We search for the pressure at which the electronic permittivity of K2BrCl (P4/mmm) reaches 2.553 within 0.010, using PBE calculations in Quantum ESPRESSO. The available settings are limited to 0, 1.5, 3 and 4.5 GPa.

The search begins at 0 GPa, which gives 2.397. Because the first run already sits at the end of the available range and its result is too low, the search continues on the one remaining side with 3 GPa, which yields 2.559. The result meets the target of 2.553 within the tolerance, so the search stops after two runs.